We seek the strain along [010] under uniaxial stress that brings the mean nearest-neighbour distance of ZrS3 (P2_1/m) to 2.329 Å. The tolerance is 0.001 Å. Calculations use HSE06+D3(BJ) in the unnamed code. Calculations are available only at -3, -1.5, 0, +1.5 and +3 %.

At +1.5 %, the result is 2.324 Å. So far the value is too low. The next setting is +3 %, chosen because stretching a crystal usually moves its atoms apart. It gives 2.328 Å. It matches the target of 2.329 Å within the tolerance. No further runs are needed.